The search looked for a mean nearest-neighbour distance of 2.102 Å, within 0.030 Å, among 13 crystals that contain boron. Each candidate was calculated in turn in SevenNet at the SevenNet-0+D3(BJ) level.

The mean atomic mass was already known for each candidate and is listed below.

| candidate | structure | mean atomic mass (u) |
|---|---|---|
| MgB2F8 | P-3m1 | 17.99 |
| B2SbAs | P3m1 | 54.58 |
| CuBSeS | P-4 | 46.35 |
| AlGaBP3 | Pm | 33.41 |
| ScB7N8 | Cm | 14.54 |
| BN | zinc blende | 12.41 |
| In6BSb7 | R3 | 110.86 |
| AlGa3B2P6 | Pm | 36.97 |
| AlB3N4 | Pmm2 | 14.43 |
| BN | wurtzite | 12.41 |
| LiBF4 | Cmcm | 15.62 |
| BP | zinc blende | 20.89 |
| InB6N7 | Fmm2 | 19.84 |

For crystals that contain boron, earlier results indicated that the mean nearest-neighbour distance was mostly larger where the mean atomic mass was higher. This rule guided the search. The search began with InB6N7, which gave 1.482 Å. The value lay below the target, so B2SbAs, with a higher mean atomic mass (54.58 u), followed. It gave 2.122 Å. With this result the crystal sought was found, and no further candidates were calculated.